Finding the biaxial strain in the (001) plane that gives Co2Ag (I4/mmm) a chosen density

Let us ask at what biaxial strain in the (001) plane the density of Co2Ag (I4/mmm) equals 9.584 g/cm³, allowing a tolerance of 0.010 g/cm³. The answer comes from calculations with EAM, made in LAMMPS. Calculations are available only at the following settings: -3.6, -2.4, -1.2 and 0 %.

A first calculation at 0 % yields 9.374 g/cm³.

The value so far is too low. Since stretching a crystal usually lowers its density, the next setting lies on the side that corrects this, and it is -1.2 %. It gives 9.431 g/cm³.

The last two runs, joined by a straight line, point to roughly -4.4 %. At -3.6 %, the nearest available setting, the result is 9.584 g/cm³.

This is close enough to the target, and no further run is needed.

The following table summarizes the runs just described, listed in the order in which they were made.

```
strain (%)  density (g/cm³)
0                     9.374
-1.2                  9.431
-3.6                  9.584
```